This search concerns HgGeO3 (R32): which pressure gives a density of 9.38 g/cm³, within 0.03 g/cm³? Each run is a PBEsol calculation in GPAW 26.7.0. The settings available for the runs are 0, 3, 6 and 12 GPa, and no others.

The first run, at 0 GPa, gives 9.07 g/cm³.

Our value is too low, and pressure raises the density. The search therefore moves to 6 GPa, where we get 9.38 g/cm³.

That result is close enough to the target of 9.38 g/cm³, and we stop after two runs.